### Which of the films that contain silicon has the wanted density of states near the Fermi level?

In this part we want to find which of 15 films that contain silicon has a density of states near the Fermi level of 0.552 states/eV per atom, within 0.020 states/eV per atom. The density of states near the Fermi level is calculated for one candidate at a time with PBEsol in the unnamed plane-wave code. For each candidate, the mean nearest-neighbour distance is known from previous calculations:

```
candidate,crystal structure,film,mean nearest-neighbour distance (Å)
Th3Si2(101),P4/mbm,7.3 Å,2.778
MoSiC2(11-20),P3m1,7.7 Å,1.886
TiTaSi3Ge(110),–,"8 Å, Ge at the surface",2.518
Ti7Ru14Si5Sn2(110),–,"15 Å, Sn at the surface",2.541
Ti2CoIrSi4(100),–,"8 Å, Co at the surface",2.368
Ti2SiGe(010),P2_1/m,3.6 Å,2.521
BaSi(100),Cmcm,12.3 Å,2.877
NiSi2(111),fluorite,12.4 Å,2.311
NiPdSi2(010),Pmn2_1,10.7 Å,2.329
MnAl2Si(10-10),P6_3/mmc,10.3 Å,2.444
TiSi2(010),Fddd,10.2 Å,2.502
NiPdSiGe(010),Pmc2_1,17.8 Å,2.349
CoNiSi2(010),Pmc2_1,23.0 Å,2.244
LaRhSi3(100),I4mm,6.4 Å,2.511
Si2Ge4Sn3C(100),Imm2,8.0 Å,2.282
```

Earlier results for films that contain silicon show that those with a larger mean nearest-neighbour distance mostly have a higher density of states near the Fermi level. We used this to guide which candidate to try.

We started with NiPdSiGe(010), which gives 0.403 states/eV per atom.

That falls short of the target. Moving to a larger mean nearest-neighbour distance, we tried TiTaSi3Ge(110) at 2.518 Å, which gives 0.537 states/eV per atom.

So this is the crystal we were looking for.